The target is an ionisation energy of 6.5 eV, within 0.1 eV, among 12 films with (001) faces. The ionisation energy is obtained for one candidate at a time from HSE06@PBE calculations in GPAW 26.7.0. All values refer to crystal structures that had been relaxed with PBE in an earlier step. Values of the band gap, known from earlier calculations, are tabulated below for all candidates.

```
candidate      crystal structure    film  band gap (eV)
ZnS2(001)                   Pa-3  12.0 Å          2.476
MgZnO2(001)             I4_1/amd   4.3 Å          2.813
KSbSe2(001)                 P2/c  12.5 Å          1.681
Na3HF2(001)                 C2/m  12.7 Å          4.731
PbTe(001)              rock salt  16.4 Å          1.217
WSBr(001)                  F-43m  10.1 Å          1.488
AgBr(001)              rock salt   8.8 Å          2.208
LiAlO2(001)             P4_12_12   7.9 Å          5.401
KNa2AuO2(001)               Pnnm   4.0 Å          2.635
SrTe2(001)                  Pa-3   4.0 Å          2.221
CsGaS2(001)                 C2/c   8.3 Å          3.609
ZrO2(001)               P4_2/mnm   8.2 Å          4.976
```

In earlier results for films with (001) faces, the band gap and the ionisation energy mostly rise together: a larger band gap goes with a higher ionisation energy. This is used to select candidates.

The first crystal calculated is LiAlO2(001), with the result 7.6 eV. The result lies above the target. Moving to a smaller band gap, the next candidate is CsGaS2(001), at 3.609 eV, and it gives 6.0 eV. The result lies below the target. Moving to a larger band gap, the next candidate is Na3HF2(001), at 4.731 eV, and it gives 5.5 eV. The result for Na3HF2(001) moved away from the target, contrary to the rule of thumb, so the band gap is evidently not the only factor. The search continues. As the value falls short of the target, the next candidate is chosen with a larger band gap. This is ZrO2(001) (4.976 eV), which yields 6.4 eV. This crystal is the one looked for, and no further candidates need to be examined.